The aim is to find the thickness of a film with (001) faces at which TiSi (Pnma) attains a density of states near the Fermi level of 1.069 states/eV per atom, to within 0.020 states/eV per atom. Calculations with r2SCAN in the unnamed plane-wave code provide the answer. Only the settings 5, 7.4, 9.9 and 12.4 Å enter the calculations, so the answer must come from among them.

The first run, at 9.9 Å, gives 0.773 states/eV per atom. The first value is too low, but the way up is not yet clear. A run at 5 Å gives 1.075 states/eV per atom. This meets the target of 1.069 states/eV per atom within the tolerance, so no further runs are needed.